Finding the strain along [110] under uniaxial stress that gives Ca3SbN (Pm-3m) the mean nearest-neighbour distance we want

Suppose we want the mean nearest-neighbour distance of Ca3SbN (Pm-3m) to be 2.583 Å, give or take 0.002 Å. What strain along [110] under uniaxial stress is needed? Calculations with PBEsol, using ABINIT 10.8.3, will tell us. You cannot pick any setting you like, though. A run can be carried out at -2, -1, 0, +1 and +2 % only.

Our first calculation is at 0 %. The result is 2.600 Å. So far the value is too high. Since stretching a crystal usually moves its atoms apart, the next setting to try is -1 %, which gives 2.588 Å. The last step went the right way but not far enough, so we go further, to -2 %. This gives 2.576 Å. The settings -2 % and -1 % are neighbours, and the target of 2.583 Å lies between their results, but neither result is within the tolerance. The closest is -1 %, with 2.588 Å. A straight line between the two results would reach the target at about -1.4 %.